## Matching a required band gap within a set of crystals that contain gallium

The objective was a band gap of 0.65 eV, within 0.10 eV, from one of 12 crystals that contain gallium. Candidates were calculated one after another in VASP 6.6.1 with PBEsol. The structures were not relaxed in these runs. They had been relaxed earlier with PBE. Known values of the mean atomic mass for the candidates are tabulated below.

| candidate | structure | mean atomic mass (u) |
|---|---|---|
| Al2Ga2SbAs3 | R3m | 67.5 |
| Ga2AsP | P3m1 | 61.3 |
| Mn2GaTlCo4 | R-3m | 77.5 |
| GaInO3 | R32 | 46.5 |
| GaMo4Te8 | F-43m | 113.4 |
| GaInSbAs | P3m1 | 95.3 |
| Ga2Au | antifluorite | 112.1 |
| AlGaAg2S4 | I-42m | 55.1 |
| Sc2AlGaB2N6 | Cm | 24.4 |
| ScAlGa6O12 | P1 | 34.1 |
| GaIn2BN4 | Pm | 45.8 |
| GaInB2N4 | P3m1 | 32.8 |

Among crystals that contain gallium, earlier data showed mean atomic mass and band gap mostly moving in opposite directions: a higher mean atomic mass usually meant a smaller band gap. Candidates were picked accordingly. The first candidate was GaInO3, with a band gap of 1.37 eV. To bring the value down, a higher mean atomic mass was needed. Al2Ga2SbAs3, at 67.5 u, was calculated and returned 0.00 eV. A straight-line estimate through the two latest results pointed to a mean atomic mass near 57.5 u. Among the candidates left, AlGaAg2S4 (55.1 u) was closest. Its result was 0.82 eV. A straight line through the last two results put the target at a mean atomic mass of about 57.7 u. Of the remaining candidates, Ga2AsP came nearest (61.3 u) and gave 0.65 eV. The requirement was met, and no further crystals were examined.